Screening point defects in crystals that contain tantalum by defect formation energy

The goal here is to find, among 13 point defects in crystals that contain tantalum, a crystal with a defect formation energy of 3.7 eV, within 0.3 eV. Each candidate is calculated separately with MACE-MPA-0 in MACE 0.3.16.

The table below collects the outward shift of the neighbours of the candidates, taken from earlier calculations.

\begin{tabular}{lrrr}
\hline
candidate & crystal structure & defect & mean outward shift of neighbours (Å) \\
\hline
TaNbN & P31m & Nb vacancy, cell of 26 atoms & -0.002 \\
K3Ta2NbB2O12 & Amm2 & O vacancy (site 4 of 7), cell of 39 atoms & 0.049 \\
TaWMoN3 & R3 & Mo-on-Ta antisite, cell of 24 atoms & -0.011 \\
KTaO3 & P4/mmm & Ta vacancy, −1\% biaxial strain in the (001) plane, cell of 29 atoms & 0.095 \\
TaW2Si6 & C2/m & Si vacancy (next to 5 Si and 5 W), cell of 26 atoms & -0.030 \\
TaGe2 & P6\_222 & Ge vacancy, cell of 26 atoms & -0.059 \\
HfTa2C3 & P-3m1 & Hf vacancy, cell of 23 atoms & 0.060 \\
Ba3MgTaNbO9 & P3m1 & Ba vacancy (site 3 of 3), cell of 29 atoms & 0.036 \\
TaNbAsP & Imm2 & Ta vacancy, cell of 35 atoms & -0.058 \\
TaW & Cmmm & W vacancy, cell of 31 atoms & -0.004 \\
Ta3Si4Ge2 & C2 & Ge-on-Ta antisite (10-fold site), cell of 27 atoms & 0.064 \\
TiTaNb2N4 & P3m1 & Ti vacancy, +1.5\% biaxial strain in the (0001) plane, cell of 31 atoms & 0.051 \\
TaAs2 & C2/m & As vacancy (6-fold site), −0.8\% biaxial strain in the (010) plane, cell of 35 atoms & -0.028 \\
\hline
\end{tabular}

In earlier results for point defects in crystals that contain tantalum, the outward shift of the neighbours and the defect formation energy mostly rise together, so a larger outward shift of the neighbours points to a higher defect formation energy. This guides the choice.

1. The first candidate is the Mo-on-Ta antisite in TaWMoN3, with a defect formation energy of 1.4 eV.
2. The value falls short of the target, so we go to a larger outward shift of the neighbours. For the W vacancy in TaW (outward shift of the neighbours −0.004 Å), the result is 3.7 eV.

This crystal is the one we were looking for, so the search ends after two runs.